# On the strain along [0001] under uniaxial stress required for a prescribed volume per atom of GaS (R3m)

Using VASP at the PBE+D3(BJ) level, we search for the strain along [0001] under uniaxial stress at which the volume per atom of GaS (R3m) equals 21.849 Å³ within 0.030 Å³. Calculations could be carried out only at 0, +1.2, +2.4 and +3.6 %.

We begin at 0 %, which gives 21.393 Å³.

The value obtained so far is too low. Since stretching a crystal usually gives it more volume, the next run used +1.2 %, which gave 21.613 Å³.

A linear estimate based on the last two runs places the target near +2.5 %. The closest available setting is +2.4 %, which yields 21.841 Å³.

This falls within the tolerance, and the search is accordingly concluded.